A crystal with a chosen ionisation energy among films with (010) faces

The question is which of 13 films with (010) faces reaches an ionisation energy of 6.1 eV, within 0.1 eV. Each candidate is calculated in turn, with LDA in CP2K. Before these calculations, the structures had been relaxed with PBEsol. The band gap of every candidate is known from earlier calculations:

| candidate | crystal structure | film | band gap (eV) |
|---|---|---|---|
| CsHClF(010) | Ima2 | 10.3 Å | 4.67 |
| Si4GeSn(010) | Imm2 | 6.0 Å, H-capped | 1.12 |
| Sb4Te3Se3(010) | C2/m | 4.1 Å | 1.00 |
| TiO2(010) | P2_1/c | 7.3 Å | 1.80 |
| Ti2N2O(010) | Cmc2_1 | 12.0 Å | 1.97 |
| Si4GeC(010) | Cm | 3.6 Å | 0.83 |
| Pb5Te2Se2S(010) | R3m | 4.4 Å | 1.30 |
| Y2Sc2InN5(010) | Immm | 9.3 Å | 0.64 |
| ScInN2(010) | C2/m | 6.5 Å | 0.31 |
| CsInTe3(010) | P2_1/c | 19.9 Å | 0.95 |
| GaCuSeS(010) | Cc | 15.4 Å | 0.82 |
| ZrTiO4(010) | Pc | 5.0 Å | 3.18 |
| Ga5SbAs2P2(010) | Cm | 8.0 Å | 0.90 |

The choice uses a trend seen before in films with (010) faces. Crystals of this kind with a larger band gap mostly have a higher ionisation energy.

Run 1 is for GaCuSeS(010). It gives 5.3 eV.

The last result is too low, so the search moves to a larger band gap. TiO2(010) (1.80 eV) gives 6.0 eV.

It meets the target of 6.1 eV within the tolerance. The search stops after two runs.